### Search over strain along [111] under uniaxial stress for a target density of Pb4TeSe3 (Pm-3m)

This section records a search for the strain along [111] under uniaxial stress at which the density of Pb4TeSe3 (Pm-3m) equals 8.38 g/cm³ to within 0.01 g/cm³. All runs used PBEsol in Quantum ESPRESSO 7.5. My runs can be set up at -3.6, -2.4, -1.2 and 0 % and nowhere else.

My first run was at 0 %, and the result is 8.35 g/cm³. So far the value is too low. Since stretching a crystal usually lowers its density, I moved to -1.2 %, which gives 8.38 g/cm³. The result meets the target of 8.38 g/cm³ within the tolerance, so the search ends after two runs.